### Screening films with (0001) faces by ionisation energy

Here the question is which of 14 films with (0001) faces reaches an ionisation energy of 5.55 eV, within 0.20 eV. We answer it by calculating one candidate after another with PBE0@PBE in GPAW. Before these calculations, the crystal structures had been relaxed with PBE.

The table below collects the band gap of every candidate, taken from earlier calculations.

```
candidate	crystal structure	film	band gap (eV)
SiO2(0001)	P3_121	11.0 Å	6.3
Si5S2O8(0001)	–	9 Å, S at the surface	4.9
ZnSnO3(0001)	R-3	9.5 Å	4.4
GaInO3(0001)	R-3	19.1 Å	3.7
Ga2O3(0001)	R-3c	9.1 Å	5.0
AlGaO3(0001)	R-3	13.4 Å	6.1
GeO2(0001)	P3_221	9.6 Å	6.1
In2O3(0001)	R-3c	9.8 Å	3.3
Li3Sb(0001)	P6_3/mmc	8.3 Å	2.3
Al2O3(0001)	R-3c	8.7 Å	7.1
YIn3O6(0001)	–	10 Å, Y at the surface	3.9
SiGe(0001)	R-3m	6.5 Å, H-capped	2.7
Ge15P2N18(0001)	–	8 Å, P at the surface	2.8
La2O3(0001)	P-3m1	6.2 Å	6.1
```

Among films with (0001) faces, a larger band gap mostly goes with a higher ionisation energy, as earlier results show. The search uses this to pick candidates. First in line is ZnSnO3(0001), with a calculated ionisation energy of 8.70 eV. Too high, so we pick a crystal with a smaller band gap. The choice is Li3Sb(0001), at 2.3 eV, which gives 3.84 eV. The last two results, joined by a straight line, reach the target at a band gap of about 3.0 eV. Next comes Ge15P2N18(0001), the closest left at 2.8 eV, which gives 6.97 eV. A linear estimate calls for a band gap of about 2.6 eV. The nearest candidate still untried is SiGe(0001), at 2.7 eV, and its result is 5.49 eV. This matches the target of 5.55 eV, and the search stops after four runs.